Target: lattice parameter a of Si3N4 (I-43d) equal to 6.865 Å, tolerance 0.020 Å. Variable: share of Si replaced by Ge. Method: PBE. Program: VASP 6.6.1. Runs are available only at the following settings: 0, 16.7, 66.7, 83.3 and 100 %.

First run: setting 0 %, result 6.488 Å. Run 1 was made at an extreme setting, and its result was too low. The search therefore continues on one side only, with 16.7 %. Result: 6.552 Å. A straight line through the two most recent results crosses the target at approximately 98 %. Calculated at 100 %: 6.874 Å. The search is terminated: the tolerance is satisfied after three runs.

Summary of all runs, in the order carried out:

| share replaced (%) | a (Å) |
|---|---|
| 0 | 6.488 |
| 16.7 | 6.552 |
| 100 | 6.874 |